## Locating a crystal with a specified defect formation energy among point defects in crystals that contain scandium

Of 9 point defects in crystals that contain scandium, the aim was to identify one with a defect formation energy of 2.23 eV, to within 0.30 eV. The defect formation energy was obtained with PET-OMat-S in UPET, candidate by candidate. The outward shift of the neighbours of each candidate was already known from earlier calculations and is listed below.

```
candidate,crystal structure,defect,mean outward shift of neighbours (Å)
Sc3TiN4,Pm-3m,"Sc-on-Ti antisite, cell of 32 atoms",0.063
ScIn2N3,Cmc2_1,"Sc vacancy, cell of 23 atoms",0.276
ScZrCu2,P4/mmm,"Sc vacancy, cell of 31 atoms",0.124
YSc3InN5,Cm,"Sc vacancy (site 1 of 3), cell of 29 atoms",0.187
ScAlSb2,R3m,"Al-on-Sb antisite (next to 3 Al and 1 Sc), cell of 28 atoms",-0.141
ScN,zinc blende,"Sc vacancy, cell of 31 atoms",0.330
YScInN3,P3m1,"Y vacancy, cell of 23 atoms",0.133
Sc7AlN8,P2/m,"Sc vacancy (site 2 of 5), cell of 31 atoms",0.119
ScInO3,R32,"In-on-Sc antisite, cell of 40 atoms",0.052
```

For point defects in crystals that contain scandium, a larger outward shift of the neighbours had mostly coincided with a higher defect formation energy in earlier results, so candidates were selected with this in mind. Starting with the Sc vacancy in Sc7AlN8, the defect formation energy was found to be 9.35 eV. The result was too high. A candidate with a smaller outward shift of the neighbours was therefore chosen, the Al-on-Sb antisite in ScAlSb2 at -0.141 Å, and it gave 2.33 eV. The search therefore ended with this crystal, which came within the tolerance of the target.